Here we search for one setting. What biaxial strain in the (100) plane brings the volume per atom of FeSbO2F2 (C2/c) to 14.064 Å³? We accept any result within 0.030 Å³. The runs use SevenNet with SevenNet-0. We can only run the calculation at a fixed set of settings. These are -1, 0, +1 and +2 %.

Our starting point is 0 %. There the value is 13.819 Å³. Physics tells us that stretching a crystal usually gives it more volume. The value is too low, so we step to +2 %. The result is 14.273 Å³.

From a straight line through the last two results, we expect the target near +1.1 %. The nearest setting on offer is +1 %. There we get 14.043 Å³. This is close enough to the target of 14.064 Å³. We stop here.